### Searching crystals that contain niobium for a target density

Which of these 15 crystals that contain niobium reaches a density of 6.40 g/cm³, to within 0.20 g/cm³? To find out, we run r2SCAN calculations in VASP, one crystal after another.

The following table gives the mean atomic mass of each candidate, known before the search starts.

| candidate | structure | mean atomic mass (u) |
|---|---|---|
| Nb2O5 | P2/m | 37.97 |
| Hf2NbVN4 | Pmm2 | 69.61 |
| Nb3Co3Si2GeSn | Pm | 70.30 |
| NbAlRhRu | P4mm | 80.97 |
| ScHf2Nb | Pmm2 | 123.71 |
| ZrNb2N3 | P4/mmm | 53.18 |
| Zr3Nb3C4 | P3m1 | 60.04 |
| Ti2NbVN4 | C2/m | 36.95 |
| Nb3Cu | Cu3Au type | 85.57 |
| NbCo2Ru | P4/mmm | 77.96 |
| TaNbRuC | P-6m2 | 96.73 |
| HfTa6NbC4 | Cm | 117.09 |
| Nb2Co3Ru | P6_3/mmc | 77.28 |
| HfNbN2 | R-3m | 74.85 |
| NbGaO4 | P2_1/c | 37.77 |

Earlier results for crystals that contain niobium show that those with a higher mean atomic mass mostly have a higher density. This guides which candidate to try next.

The first candidate is ZrNb2N3, and its density comes out at 7.90 g/cm³. Above target. Going to a lower mean atomic mass, we calculate Ti2NbVN4 (36.95 u) and get 6.35 g/cm³. Since the value is within the tolerance, this is the crystal the search was meant to find.